# Reaching a target density in HfSi3C4 (P3m1) through the pressure

To find the pressure at which HfSi3C4 (P3m1) has a density of 5.47 g/cm³ (within 0.01 g/cm³), I ran SevenNet-l3i5 calculations in SevenNet 0.13.0. We can run the calculations at 0, 1.5, 3 and 6 GPa and at no other setting.

Starting at 0 GPa, the result is 5.43 g/cm³.

So far the value is too low. The next setting follows from the fact that pressure raises the density, which points to 3 GPa. Its result is 5.52 g/cm³.

Linearly, the last two runs point to about 1.3 GPa. The nearest setting is 1.5 GPa, and the calculation there gives 5.48 g/cm³.

That meets the target within the tolerance, and the search ends there.

The table below lists every run from the steps above in chronological order.

```
pressure (GPa)  density (g/cm³)
0                          5.43
3                          5.52
1.5                        5.48
```